At which biaxial strain in the (001) plane does HfO2 (rutile) have a density of 8.98 g/cm³, to within 0.01 g/cm³? We address this with CHGNet 0.3.0 calculations in the chgnet package. The set of possible settings was limited to -0.8, 0, +0.8 and +1.6 %.

Run one is at 0 %, with a result of 9.16 g/cm³. The value obtained so far is too high. Since stretching a crystal usually lowers its density, the search moves to +0.8 %. This run gives 9.07 g/cm³. By a linear estimate, the target lies at roughly +1.60 %. The run is made at +1.6 %, the nearest available setting. It returns 8.98 g/cm³. The tolerance is met, and the search stops after three runs.